The target is an elastic constant C12 of 54.9 GPa, within 1.0 GPa. The candidates are 9 crystals that contain chlorine. They are calculated one after the other with PBEsol in the unnamed plane-wave code.

The table lists the volume per atom of each candidate from earlier calculations.

```
candidate,structure,volume per atom (Å³)
Pb5Br8Cl2,P4/n,29.36
Cs4HfGeCl12,R-3m,30.20
NaScNCl,R3m,15.75
Na6MnCl8,Fm-3m,23.08
Ba2ClF3,R3m,23.48
Cs4GeSnCl12,R-3m,30.25
K2WCl6,Fm-3m,25.28
Ca2ClF3,R3m,16.52
Sr2ClF3,R3m,19.58
```

For crystals that contain chlorine, volume per atom and elastic constant C12 mostly move in opposite directions in earlier results. A larger volume per atom thus points to a lower elastic constant C12. This rule is limited to crystals that contain chlorine.

K2WCl6 is calculated first and gives 12.8 GPa.

Since the result is too low, the next choice is NaScNCl, with a smaller volume per atom of 15.75 Å³. The calculation gives 54.6 GPa.

This crystal is the one we were looking for. The search ends after two runs.